Among 12 crystals of three elements, the crystal with a band gap of 4.1 eV, within 0.2 eV, was searched for by calculating candidates individually with DD-r2SCANH+SOC in the unnamed code. The structures were not relaxed in this step but had already been optimised with r2SCAN. Below, the candidates are listed together with their previously known mean atomic mass.

\begin{tabular}{lrr}
\hline
candidate & structure & mean atomic mass (u) \\
\hline
TiGeO4 & I4\_1/a & 30.7 \\
ZrGeO4 & I4\_1/a & 38.0 \\
NbBiO4 & P2/c & 61.0 \\
LaYO3 & P-6m2 & 55.2 \\
TaBiO4 & P2/c & 75.7 \\
YCuO2 & P6\_3/mmc & 46.1 \\
LaScO3 & P-6m2 & 46.4 \\
TiZnF6 & R-3 & 28.4 \\
ZrZnF6 & R-3 & 33.8 \\
LaVO4 & I4\_1/amd & 42.3 \\
LaLuO3 & P-6m2 & 72.4 \\
HfGeO4 & I4\_1/a & 52.5 \\
\hline
\end{tabular}

The selection relied on a trend seen in earlier results for crystals of three elements, in which a higher mean atomic mass usually accompanies a smaller band gap. The initial candidate was YCuO2, whose band gap came out at 4.6 eV. Since the value was too high, LaScO3 was calculated next, its mean atomic mass of 46.4 u being higher. The result was 4.1 eV. This crystal thus satisfies the target of 4.1 eV and concludes the search.